Finding the share of P replaced by As at which AlGa2P3 (I-4m2) reaches a given volume per atom

This search looked for the share of P replaced by As that brought the volume per atom of AlGa2P3 (I-4m2) to 22.8 Å³, with a tolerance of 0.1 Å³, using r2SCAN in the unnamed code. The workflow allowed runs at 0, 33.3, 50, 83.3 and 100 % and at no other settings.

Starting at 83.3 %, the calculated value was 22.4 Å³.

The value was below the target. Since one run gave no direction, a second run followed at 50 %, giving 21.5 Å³.

A straight line through the last two runs reached the target at about 98 %. The nearest setting available was 100 %, which gave 22.8 Å³.

The result lay close enough to the target of 22.8 Å³, so the search stopped here.